This search uses PBE in VASP to find out at which strain along [010] under uniaxial stress the volume per atom of TiSi2O6 (C222) comes to 15.977 Å³, within 0.008 Å³. For this, the options are -2.4, -1.6, -0.8 and 0 %, with nothing outside that list.

The search opens with a run at −0.8 %. The result is 15.950 Å³.

The value so far is too low. Since stretching a crystal usually gives it more volume, the next run uses 0 %, which gives 15.992 Å³. The target of 15.977 Å³ lies between what −0.8 % and 0 % give, and those two are neighbours, so no setting remains to try. Neither result is within tolerance. The best available is 0 % with 15.992 Å³, and linear interpolation suggests about −0.29 %.